## Pressure needed for a given elastic constant C12 in ZrN (rock salt)

At which pressure does ZrN (rock salt) reach an elastic constant C12 of 111 GPa, within 1 GPa? Runs with PET-OMAD-S in UPET answer this. The available settings are 0, 2.5, 5 and 10 GPa, and no others can be run.

Run 1: 0 GPa, result 95 GPa. Run one sat at the edge of the available settings and came out too low. With one side left to search, 2.5 GPa is next. Result: 102 GPa. A straight line through the last two runs reaches the target near 5.7 GPa. Nearest available setting 5 GPa gives 108 GPa. The last step helped but fell short. Going on to 10 GPa gives 111 GPa. The target is met within tolerance after four runs. No further runs.